Calculations with PBE, run in VASP 6.6.1, are made one candidate at a time to find which of 13 zirconium vacancies reaches a defect formation energy of 2.13 eV, within 0.50 eV.

The table lists the outward shift of the neighbours of each candidate, taken from earlier calculations.

```
candidate	crystal structure	defect	mean outward shift of neighbours (Å)
ZrAl3	I4/mmm	Zr vacancy, cell of 31 atoms	-0.057
ZrSi	Cmcm	Zr vacancy, cell of 27 atoms	-0.060
ZrTiSi2	Pmc2_1	Zr vacancy, cell of 31 atoms	-0.123
ZrHfC2	P4/mmm	Zr vacancy, cell of 31 atoms	0.090
ZrAs2	Pnma	Zr vacancy, cell of 23 atoms	-0.014
ZrTaC2	P4/mmm	Zr vacancy, cell of 31 atoms	0.028
ZrWBC	R3m	Zr vacancy, cell of 27 atoms	-0.039
ZrCd2O4	spinel	Zr vacancy, cell of 27 atoms	0.340
ZrTiN2	R-3m	Zr vacancy, cell of 27 atoms	0.042
Zr10Al6O	P-31m	Zr vacancy (site 3 of 3), cell of 33 atoms	-0.139
Zr2HfTiO8	P-42m	Zr vacancy, cell of 23 atoms	0.216
Zr5HfN6	P-6m2	Zr vacancy (site 1 of 3), cell of 35 atoms	0.125
Zr2HfGeS8	P-42m	Zr vacancy, cell of 23 atoms	0.077
```

Earlier results indicate that, for zirconium vacancies, the defect formation energy is mostly higher where the outward shift of the neighbours is larger. The choice of candidates follows this pattern.

First in line is the Zr vacancy in ZrHfC2, with a calculated value of 8.88 eV.

Too high. A smaller outward shift of the neighbours should help, so the Zr vacancy in ZrTiSi2 (-0.123 Å) comes next and yields 3.54 eV.

The result lies above the target. The next candidate therefore has a smaller outward shift of the neighbours: the Zr vacancy in Zr10Al6O, at -0.139 Å, which gives 2.13 eV.

This crystal is the one that was looked for, and the search ends here.